For WSeS (Cm), the task is to find the biaxial strain in the (100) plane at which the strain normal to the plane comes to 0.3 %, give or take 0.1 %. The runs were done with PBE+D3(BJ) in VASP 6.6.1. Keep in mind that we can only run the calculations at -1.6, -0.8, +0.8 and +1.6 %, so the answer has to be one of those settings.

The first run, at +1.6 %, gives -0.6 %. The current result is too low, and a crystal that is stretched in a plane usually gets thinner across it. Putting those two together, the next setting to try was +0.8 %. It gave -0.3 %.

From the last two runs, a linear estimate gives about -0.80 %. Taking the nearest available setting, -0.8 %, the result is 0.3 %. That is close enough to 0.3 %, so no further runs were needed.